## Which of the crystals that contain lead has the wanted formation energy?

Here the question is which of 13 crystals that contain lead reaches a formation energy of -1.132 eV/atom, within 0.090 eV/atom. The candidates are calculated with PBEsol in VASP 6.6.1, one at a time.

We begin with what is already known. Earlier calculations provide the volume per atom for every candidate, and these values are collected here.

```
candidate            volume per atom (Å³)
Zr4AlPb (P-6m2)                      21.1
SrW2PbO8 (I-4)                       14.7
Ge3Pb (P-4m2)                        27.0
Nb4Co4Sn3Pb (P-43m)                  17.2
LiInPb2O6 (P-31m)                    13.1
ZrTiPb2O6 (R3m)                      13.3
SrZrTiPbO6 (P4mm)                    13.2
CdPb3Te4 (R-3m)                      31.7
PbPS3 (P2_1/c)                       22.7
SnPb2Se2S (I4mm)                     26.8
La6AlPb (P4/mmm)                     30.1
WGe4PbO8 (P2/m)                      15.9
PbSeO3 (P2_1/m)                      15.6
```

In earlier results for crystals that contain lead, the volume per atom and the formation energy have mostly risen together, so that a larger volume per atom usually means a higher formation energy. We follow this pattern when choosing the next candidate.

Our first choice is CdPb3Te4, and its formation energy turns out to be -0.342 eV/atom. This is above the target. A smaller volume per atom should help. Ge3Pb has a volume per atom of 27.0 Å³, and its result is 0.192 eV/atom. The result for Ge3Pb moved away from the target, against the rule of thumb. So the volume per atom is not all that counts. The search continues. To bring the value down, I go to a crystal with a smaller volume per atom: Nb4Co4Sn3Pb (17.2 Å³). It gives -0.292 eV/atom. Too high. LiInPb2O6, with a smaller volume per atom of 13.1 Å³, comes next. It yields -1.188 eV/atom. This crystal therefore meets the target, and the search stops after four runs.